I want to find which of 12 crystals that contain nitrogen has an electronic permittivity of 5.1, within 0.1. I calculate the electronic permittivity one candidate at a time with PBEsol in VASP. I list the minimum direct gap of each candidate here, as known from earlier calculations.

| candidate | structure | minimum direct gap (eV) |
|---|---|---|
| ZnBe2N2 | P-3m1 | 3.6 |
| Al2Ga3InN6 | P31m | 2.1 |
| B3PN2 | I-4m2 | 1.5 |
| Si5SnN8 | F-43m | 3.4 |
| AlGaInN3 | Cc | 1.7 |
| ScAlIn2N4 | R3m | 1.6 |
| ScInN2 | Pmm2 | 1.4 |
| CsCSN | Pnma | 4.2 |
| MgTiN2 | I-42d | 2.7 |
| Cd2HgC3N6 | C2/m | 1.5 |
| Al2GaB3N6 | Cm | 4.1 |
| ScAl2GaN4 | R3m | 2.2 |

I rely on a trend seen in earlier results for crystals that contain nitrogen: those with a larger minimum direct gap mostly have a lower electronic permittivity.

1. I start with CsCSN, which gives 2.9.
2. To bring the value up I go to a smaller minimum direct gap: MgTiN2 at 2.7 eV gives 6.6.
3. The last two results define a straight line that reaches the target at a minimum direct gap of about 3.3 eV. Of the candidates not yet calculated, Si5SnN8 (3.4 eV) is closest, and its result is 5.7.
4. Drawing a straight line through the two most recent results, the target corresponds to a minimum direct gap of roughly 3.9 eV. Of the candidates left, Al2GaB3N6 (4.1 eV) is nearest, and its result is 5.1.

That matches the target of 5.1, so the search ends here after four runs.